# Identifying one of the films with (110) faces with a specified electron affinity

This entry records a search among 12 films with (110) faces for one with an electron affinity of 3.839 eV, to within 0.100 eV. Candidates are calculated one after another using PBE0@PBE in GPAW. The crystal structures were relaxed beforehand with LDA. The candidates and their band gap, as obtained in earlier calculations, are as follows.

| candidate | crystal structure | film | band gap (eV) |
|---|---|---|---|
| Si4SeO7(110) | – | 12 Å, Se at the surface | 4.521 |
| GaN(110) | zinc blende | 7.9 Å | 3.584 |
| SiS2(110) | I-42d | 5.7 Å | 3.928 |
| CsRb2Cl3(110) | – | 8 Å, Rb at the surface | 6.272 |
| Si4SO7(110) | – | 12 Å, S at the surface | 5.202 |
| Ta2O5(110) | Cmmm | 11.0 Å | 4.980 |
| In5Sb3P2(110) | – | 11 Å, P at the surface | 1.444 |
| InSb(110) | – | 11 Å, Sb at the surface | 1.741 |
| ZnGeAs2(110) | I-42d | 7.9 Å | 1.591 |
| CsTl2Cl3(110) | – | 8 Å, Tl at the surface | 4.103 |
| In5Bi2Sb3(110) | – | 11 Å, Bi at the surface | 1.657 |
| BaS(110) | rock salt | 17.8 Å | 3.374 |

For films with (110) faces, previous results indicate that the electron affinity is mostly smaller when the band gap is larger. This is used to order the candidates.

For Si4SO7(110), the first candidate, the calculation gave 3.123 eV. The value lies below the target. The next calculation was for CsTl2Cl3(110), which has a smaller band gap (4.103 eV), and the result was 3.180 eV. Too low. Following the rule of thumb, BaS(110) was chosen next for its smaller band gap of 3.374 eV, and it gave 1.495 eV. For BaS(110), the result moved in the wrong direction. This shows that the band gap is not all that matters. The search continues with the remaining candidates. As the value is too low, the search moved to a smaller band gap, choosing In5Sb3P2(110) (1.444 eV). The calculation gave 3.933 eV. The result matches the target of 3.839 eV, so this is the crystal that was looked for. The search took four runs.